## Search over strain along [010] under uniaxial stress for a chosen band gap of CuAgS (Pnma)

At which strain along [010] under uniaxial stress does the band gap of CuAgS (Pnma) reach 0.626 eV, within 0.005 eV? I answer this with PBE calculations in GPAW 26.7.0. Only the following settings can be used for a run: 0, +0.5, +1 and +1.5 %.

Starting at 0 %, I get 0.546 eV. Run one was made at the extreme setting and fell short of the target. With the remaining settings all on one side, +0.5 % came next. Its result was 0.594 eV. From the last two runs, a linear estimate gives roughly +0.83 %. I use +1 %, as close as the settings allow, and get 0.625 eV. This result is close enough to the target of 0.626 eV, and I end the search after three runs.